Calculations with r2SCAN in GPAW are used to find the pressure at which the minimum direct gap of LiBr (wurtzite) comes to 5.784 eV, within 0.020 eV. Runs are possible at 0, 1.5, 3 and 4.5 GPa, and not at any setting in between.

The search starts at 0 GPa, with a result of 5.595 eV. The first run used a setting at one end of the available range, and its result was too low. Only settings on one side of it remain, so the next run uses 3 GPa, which gives 5.926 eV.

Following a straight line through the last two runs, the target lies near 1.7 GPa. The next run uses 1.5 GPa, the nearest setting, and gives 5.773 eV. The result lies within the tolerance, and the search stops here.